## Which of the crystals that contain lanthanum has the effective hole mass I want?

The question now is which of 8 crystals that contain lanthanum has an effective hole mass of 0.83 mₑ, to within 0.04 mₑ. I calculate the effective hole mass with vdW-DF-cx in SIESTA, one candidate at a time. The geometries used here come from an earlier relaxation with PBE, which is a different method. From earlier calculations I already know the band gap of each candidate:

| candidate | structure | band gap (eV) |
|---|---|---|
| LaYTa2O8 | P2 | 3.9 |
| La2HfPbO6 | R-3 | 2.6 |
| LaSc2GaO6 | R3 | 4.3 |
| LaY7H8O8 | P4mm | 2.0 |
| La4Te3N2 | Pnnm | 0.6 |
| LaYAl2O6 | P4/mmm | 3.1 |
| La5Y3H8O8 | P-4m2 | 2.5 |
| La4S3N2 | Pnnm | 1.1 |

Earlier results for crystals that contain lanthanum show that those with a larger band gap mostly have a larger effective hole mass. I use this to guide my choice.

I start with La2HfPbO6, whose effective hole mass comes out at 0.94 mₑ.

Too high, then. I move to La5Y3H8O8, whose band gap is smaller at 2.5 eV, and get 0.84 mₑ.

That is within the tolerance, so this is the crystal I was looking for.